The aim is to find which of 13 crystals that contain copper has a formation energy of -0.8757 eV/atom, within 0.0800 eV/atom. The formation energy is calculated for one candidate at a time, with vdW-DF-cx in SIESTA 5.4.2. The candidates are listed below together with their mean nearest-neighbour distance. Each value is taken from earlier calculations.

| candidate | structure | mean nearest-neighbour distance (Å) |
|---|---|---|
| La2AlCu | P4/mmm | 3.15 |
| V3Cu2TeS6 | P-62m | 2.35 |
| ZrCuPb2 | P4/nmm | 2.89 |
| GaCuBr4 | C2/m | 2.58 |
| CuSn3O4 | P4mm | 2.15 |
| LiCuBi | half-Heusler | 2.73 |
| LiTaCu2Te4 | P-42m | 2.63 |
| GaCuF4 | R-3m | 2.07 |
| TaCuS2 | P6_3mc | 2.31 |
| Cu4Te3Se | P4mm | 2.57 |
| LaCuO3 | cubic perovskite | 2.08 |
| ZnCu3O4 | Pmm2 | 1.98 |
| CuAg | CsCl type | 2.65 |

The choice of candidates rests on earlier results for crystals that contain copper. In these, the formation energy is mostly higher where the mean nearest-neighbour distance is larger. Beginning with CuAg, the calculated formation energy is 0.1226 eV/atom. The result is above the target. The next candidate, CuSn3O4, has a smaller mean nearest-neighbour distance of 2.15 Å and gives -1.2201 eV/atom. A straight line through the last two points indicates a mean nearest-neighbour distance of about 2.28 Å, and TaCuS2, whose mean nearest-neighbour distance of 2.31 Å is the nearest among the rest, returns -0.9938 eV/atom. A straight line through the last two results puts the target at a mean nearest-neighbour distance of about 2.39 Å. Of the crystals left, V3Cu2TeS6 comes nearest (2.35 Å) and gives -0.8687 eV/atom. This value is within the tolerance. The search thus ends after four runs with this crystal.